At what biaxial strain in the (001) plane does the maximum atomic spin moment of FeRh (CsCl type) reach 3.068 μB, to within 0.005 μB? We answer this with PBE calculations in FLEUR MaX-R8.1. Structural relaxation was carried out earlier with PBEsol and not repeated for these calculations. Since calculations could be done at -4.5, -3, -1.5 and 0 % only, the question must be answered among these values.

At -3 %, the starting point, the result is 3.129 μB.

We are above the target, but one result is not enough to fix the direction. A run at 0 % gives 3.167 μB.

This went the wrong way, and the next run is therefore at -4.5 %, on the opposite side, giving 3.071 μB.

We have thus reached 3.068 μB within the tolerance, and the search finishes here.